**Biaxial strain in its plane as a means of setting the band gap of AgBiP2Se6 (single layer)**

At which biaxial strain in its plane does the band gap of AgBiP2Se6 (single layer) reach 1.31 eV, within 0.01 eV? This was determined by PBE calculations in VASP 6.6.1. Runs can be carried out at -3, -1.5, 0, +1.5 and +3 % and at no other settings.

The first run, at +1.5 %, gives 1.36 eV. A second run at 0 % is needed to find the direction, since the value so far is too high. It returns 1.44 eV.

From a linear estimate based on the last two runs, about +2.4 % is expected to give the target. The calculation is therefore run at +3 % and returns 1.31 eV. As this lies within the tolerance around the target value, 1.31 eV, the search stops here after three runs.